A worked search: Young's modulus across crystals that contain tantalum

We have 13 crystals that contain tantalum and want one whose Young's modulus is 188 GPa, give or take 10 GPa. The Young's modulus is calculated with UPET 0.3.1 at the PET-OMat-S level, one crystal at a time. Earlier calculations provide the following values of the formation energy for the candidates.

| candidate | structure | formation energy (eV/atom) |
|---|---|---|
| TaNb4C5 | C2/m | -0.549 |
| TaS4 | P4/mcc | -0.548 |
| Ta6ZnNi | Pm-3 | -0.018 |
| ScTaRu2Si2 | Pmn2_1 | -0.759 |
| TaIrSn | half-Heusler | -0.503 |
| TaNb4C2N3 | P-6m2 | -0.795 |
| Ta2W2MoN5 | C2 | -0.663 |
| TiTaAlRu | P4mm | -0.332 |
| TaNb4W2Mo3 | Amm2 | -0.055 |
| TaMnFe | Amm2 | -0.249 |
| TaAl2Ni | I4/mmm | -0.097 |
| TaNbN2 | Cmc2_1 | -1.175 |
| Ta3NiSi4 | Pm | -0.328 |

In earlier results for crystals that contain tantalum, the formation energy and the Young's modulus mostly move in opposite directions, with a higher formation energy going with a lower Young's modulus. This tells us which candidate to pick.

1. The first candidate is TaNb4C5. Its Young's modulus comes out as 406 GPa.
2. The result is above the target, so the next candidate should have a higher formation energy. We choose TaNb4W2Mo3, with -0.055 eV/atom, and get 186 GPa.

That falls within the tolerance, so the search among the crystals is complete.